Using VASP with PBEsol, the search determines the share of Se replaced by Te at which the mean nearest-neighbour distance of Pb2SeS (single layer) equals 2.7798 Å, within a tolerance of 0.0030 Å. No runs can be made between the listed settings, which are 0, 25, 50 and 75 %.

A first calculation at 25 % yields 2.7498 Å. This is too low, and a single run does not show which way the setting should move, so a second run follows at 50 %. It gives 2.7663 Å. Drawing a straight line through the two most recent results puts the target near 70 %, so the next run uses the closest available setting, 75 %, and obtains 2.7818 Å. This result lies within the tolerance around the target of 2.7798 Å, so the search stops here after three runs.